Among 12 films with (110) faces, you look for an electron affinity of 3.921 eV, with a tolerance of 0.100 eV. The calculations run one by one in SIESTA with PBEsol.

For each candidate we already know the band gap from previous calculations, as the table shows.

| candidate | crystal structure | film | band gap (eV) |
|---|---|---|---|
| CsLi2Cl3(110) | Cmcm | 21.9 Å | 5.460 |
| Cs2PtBr6(110) | Fm-3m | 7.5 Å | 1.522 |
| Mg5Zn5Te6Se4(110) | – | 11 Å, Se at the surface | 1.869 |
| AlAs(110) | zinc blende | 16.1 Å | 0.934 |
| HgTe(110) | zinc blende | 9.3 Å | 0.989 |
| ZnSe(110) | zinc blende | 6.1 Å | 2.209 |
| MgZnO2(110) | P4/mmm | 10.5 Å | 1.494 |
| MgSiN2(110) | I-42d | 8.1 Å | 2.570 |
| ScCoTe(110) | half-Heusler | 4.2 Å | 0.282 |
| Na2ClF(110) | P4/mmm | 13.3 Å | 5.160 |
| ZnTe(110) | zinc blende | 10.7 Å | 1.982 |
| GaAlP2(110) | Pmc2_1 | 10.0 Å | 1.508 |

Past results for films with (110) faces guide the search. In these crystals a larger band gap mostly means a smaller electron affinity.

For MgSiN2(110), the first candidate, you obtain 2.642 eV. The value is too low. Next is AlAs(110), whose band gap of 0.934 eV is smaller, and the result is 4.338 eV. The last two points suggest, on a straight line, a band gap of roughly 1.336 eV. Among the remaining crystals MgZnO2(110) is closest, at 1.494 eV. Its result is 2.943 eV. A linear estimate from the last two results points to a band gap near 1.101 eV. The closest remaining candidate is HgTe(110) (0.989 eV), which yields 3.908 eV. That matches the target of 3.921 eV, and the search ends after four runs.